Consider PtS (P4_2/mmc). Calculations with PBEsol in SIESTA are used to find the pressure at which its lattice parameter c equals 6.1342 Å, to within 0.0008 Å. Runs are available only at 0, 3, 6 and 12 GPa, and no intermediate settings may be used.

Our first run is made at 6 GPa, and it gives 6.1357 Å. This is too high, and a single run does not tell us which way to go, so we make a second run at 12 GPa. It gives 6.1569 Å. We went the wrong way, so we now calculate at 0 GPa, on the opposite side, and get 6.1304 Å. A straight line through the last two runs reaches the target at about 1.7 GPa. The nearest available setting is 3 GPa, and it gives 6.1338 Å. The result is within the tolerance of the target, so we stop here, having made four runs.